Search over biaxial strain in the (001) plane for ZrHf2TiO8 (C222). Target maximum zone-centre phonon frequency without LO shift: 821 cm⁻¹ within 1 cm⁻¹. Each run is a PBEsol calculation in the unnamed plane-wave code. The available settings are 0, +0.5, +1 and +1.5 %. No others can be run.

The first run is at 0 %. It gives 823 cm⁻¹. An extreme setting was used for the first run. The value it gave was too high. The search can only move one way from there. +1 % came next. It gave 817 cm⁻¹. Drawing a straight line through the two latest runs points to about +0.33 %. So the next run is at +0.5 %, which gives 820 cm⁻¹. The target was 821 cm⁻¹. This result is within the tolerance. No further runs are needed.